The task was to find the share of C replaced by B that brought the lattice parameter b of K2CO3 (C2/c) to 10.032 Å, within 0.004 Å. Calculations were done with r2SCAN in the unnamed code. The available runs covered 0, 8.33, 12.5 and 25 % and no other settings.

We started at 12.5 %, which gave 10.070 Å. The value was above the target, and the direction was not yet known, so we tried 0 % next. This gave 10.031 Å. That result lay close enough to the target of 10.032 Å, so no further runs were made.